The task is to find, among 13 crystals of space group Pm-3m, one with a density of 5.9 g/cm³, give or take 0.2 g/cm³. Each candidate is calculated in turn with r2SCAN+D3(BJ) in GPAW 26.7.0. The following table lists the known mean atomic mass of each candidate:

| candidate | mean atomic mass (u) |
|---|---|
| K3NaH4 | 18 |
| Na4HF3 | 19 |
| Na4H3F | 14 |
| Na3AgBr4 | 62 |
| Sb | 122 |
| As | 75 |
| Ca3MgO | 32 |
| SrB6 | 22 |
| Sn | 119 |
| P | 31 |
| KNa3H4 | 14 |
| Se | 79 |
| LaB6 | 29 |

Among crystals of space group Pm-3m, a higher mean atomic mass usually goes with a higher density. The search uses this as a guide.

We start with Na3AgBr4. The calculation gives 4.1 g/cm³.

This is below the target. A candidate with a higher mean atomic mass should help, and Se has one, at 79 u. Its result is 6.0 g/cm³.

That makes this crystal the answer. It took two runs to find it.